# On the biaxial strain in the (111) plane at which TaMo (CsCl type) attains a set Fermi velocity

Sought: the biaxial strain in the (111) plane at which the Fermi velocity of TaMo (CsCl type) reaches 7.25 ×10⁵ m/s, within 0.01 ×10⁵ m/s. This is answered by calculations with revPBE in ABINIT. Only the settings 0, +0.5, +1 and +1.5 % can be used for runs.

First, +1.5 % is tried, giving 7.06 ×10⁵ m/s. An extreme setting was used first and produced a result below the target. Only one side of the range is left to search. +0.5 % gave 7.18 ×10⁵ m/s.

A straight line through the last two runs reaches the target at about -0.08 %. The nearest available setting, 0 %, gives 7.24 ×10⁵ m/s. The target is reached within the tolerance, and the search is stopped.